Adjusting the pressure to reach a target basal-plane lattice thermal conductivity at 300 K in KLaO2 (R-3m)

Using PET-MAD-S 1.6 in UPET 0.3.1, I searched for the pressure at which the basal-plane lattice thermal conductivity at 300 K of KLaO2 (R-3m) equals 7.78 W/(m K), within a tolerance of 0.30 W/(m K). Only the settings 0, 2.5, 5 and 7.5 GPa can be run, and no values in between.

At 0 GPa, the first calculation gave 6.02 W/(m K). 5 GPa was tried next, because the first run, made at the end of the range of settings, gave a value that was too low and left candidates on one side only. It gave 9.47 W/(m K). A linear estimate from the last two runs places the target at about 2.6 GPa. I ran the nearest available setting, 2.5 GPa, and obtained 7.75 W/(m K). With this result the target is met within the tolerance, after three runs.